This entry seeks the strain along [100] under uniaxial stress at which GeSnO4 (Cmmm) has a volume per atom of 11.19 Å³. A deviation of 0.01 Å³ is accepted. The runs use PBE in VASP 6.6.1. Only the settings 0, +0.5, +1 and +1.5 % are available for runs.

Starting at 0 % gives a value of 11.16 Å³.

The value so far is too low. It is known that stretching a crystal usually gives it more volume. The next setting is chosen on the side this points to. That setting is +0.5 %. It gives 11.19 Å³. This is close enough to the target. No further runs are needed.